For TiC (P6_3/mmc), I searched for the biaxial strain in the (10-10) plane that sets its volume per atom to 11.52 Å³, within 0.01 Å³, using GFN1-xTB in tblite 0.8.0. Only the following settings could be computed: -2, -1, 0, +1 and +2 %.

At 0 %, the result is 11.58 Å³. So far the value was too high. It is well established that stretching a crystal usually gives it more volume, so the next setting to try was -2 %, and it gave 11.46 Å³.

A straight line through the last two runs reaches the target at about -1.0 %. The nearest setting available is -1 %, and it gives 11.52 Å³. This falls within the tolerance, and I stopped there.